**A search over biaxial strain in the (11-20) plane for a given maximum atomic spin moment in MnB2 (P6/mmm)**

For MnB2 (P6/mmm), we look for the biaxial strain in the (11-20) plane that brings the maximum atomic spin moment to 1.718 μB, allowing a tolerance of 0.007 μB. Each run is a calculation with PBE in FLEUR. We should keep in mind that runs can only be made at the following settings: -3.6, -2.4, -1.2 and 0 %.

Starting at 0 %, we find 1.819 μB. With the first run at one end of the range and its value too high, there is only one direction left to search. -1.2 % comes next and yields 1.766 μB. If we draw a straight line through the last two points, it meets the target near -2.3 %. We take -2.4 %, the closest setting we have, and obtain 1.721 μB. This is within the tolerance, and the search is complete after three runs.

In order of execution, the runs discussed so far are summarised below.

```
strain (%),max. spin moment of an atom (μB)
0,1.819
-1.2,1.766
-2.4,1.721
```